The aim was to identify, among 13 crystals that contain antimony, a crystal whose band gap equals 0.823 eV to within 0.050 eV. Calculations at the mBJ level were run with VASP for one candidate at a time. All structures had been relaxed previously, using PBEsol.

The table below gives the previously known mean atomic mass of each candidate.

<table>
<tr><th>candidate</th><th>structure</th><th>mean atomic mass (u)</th></tr>
<tr><td>Sr4Sb2O</td><td>I4/mmm</td><td>87.14</td></tr>
<tr><td>Al2GaSb2P</td><td>P3m1</td><td>66.36</td></tr>
<tr><td>NaSbS2</td><td>R-3m</td><td>52.22</td></tr>
<tr><td>GeBiSbS4</td><td>I-4m2</td><td>75.94</td></tr>
<tr><td>Na3Sb</td><td>P6_3/mmc</td><td>47.68</td></tr>
<tr><td>TaSbO5</td><td>Pmmm</td><td>54.67</td></tr>
<tr><td>Li2CuSb</td><td>F-43m</td><td>49.80</td></tr>
<tr><td>Al2SbAs</td><td>P-4m2</td><td>62.66</td></tr>
<tr><td>InAlSb2</td><td>P-4m2</td><td>96.33</td></tr>
<tr><td>Al3GaSb4</td><td>Pm</td><td>79.71</td></tr>
<tr><td>AlGaInSb3</td><td>P3m1</td><td>96.13</td></tr>
<tr><td>AlBSbAs</td><td>R3m</td><td>58.62</td></tr>
<tr><td>Ga3InSb2As2</td><td>Pm</td><td>89.67</td></tr>
</table>

In earlier results for crystals that contain antimony, candidates with a higher mean atomic mass mostly showed a smaller band gap. The search is directed accordingly.

The calculations began with Na3Sb, whose band gap came out as 1.658 eV.

A result above the target was obtained, so GeBiSbS4 was selected, having a higher mean atomic mass of 75.94 u. The calculation gave 0.000 eV.

Drawing a straight line through the previous two results pointed to a mean atomic mass of about 61.91 u. Among those left, Al2SbAs (62.66 u) was closest. Its result was 1.382 eV.

A linear estimate from the last two results indicated a mean atomic mass of about 68.03 u. The nearest remaining candidate, Al2GaSb2P (66.36 u), yielded 0.799 eV.

The target of 0.823 eV is thus met within the tolerance, and the search is concluded after four runs.